**A crystal with the wanted band gap among crystals that contain indium**

The task is to find, among 9 crystals that contain indium, one whose band gap is 1.312 eV, within 0.050 eV. I calculate candidates one by one with PBE in FLEUR. For the structures, I rely on relaxations done with PBEsol before the present calculations. For each candidate, the mean atomic mass is already known. The table gives it.

| candidate | structure | mean atomic mass (u) |
|---|---|---|
| Al5InN6 | P4/mmm | 27.8 |
| YInN2 | I4_1/amd | 57.9 |
| InAlN2 | P4/mmm | 42.5 |
| Mg2Sc2GaInC4 | I-42m | 37.1 |
| Ga2InAsP2 | P3m1 | 65.2 |
| In4Ag3Au2Sn | Amm2 | 129.6 |
| InSi | I-4m2 | 71.5 |
| In2AsN | P3m1 | 79.6 |
| GaInTe2 | I4/mcm | 109.9 |

For crystals that contain indium, earlier results show the band gap mostly falling as the mean atomic mass rises. I use this to pick the next candidate.

For Al5InN6, the first candidate, the band gap comes out at 2.341 eV.

Since the result lies above the target, I pick InSi, whose mean atomic mass is higher at 71.5 u. It gives 0.000 eV.

Going by a straight line through the last two results, the target lies near a mean atomic mass of 47.0 u. The closest remaining candidate is InAlN2, at 42.5 u, which gives 1.286 eV.

This lies within the tolerance, so the search ends with this crystal after three runs.